The question is at which biaxial strain in its plane the ionisation energy of GaSe (single layer) reaches 5.665 eV, within 0.010 eV. I answered it with revPBE calculations in PySCF. The crystal structures were relaxed with PBEsol beforehand, and these calculations use those geometries. Runs are restricted to the following settings: -2, -1, 0, +1 and +2 %.

The first run is at 0 % and gives 5.706 eV. The result lies above the target, so a second point is needed to find the direction. At +1 % the value is 5.659 eV. The value is acceptably close to 5.665 eV, so no further runs are needed. The runs, interpolated, place exactly 5.665 eV at around +0.87 %.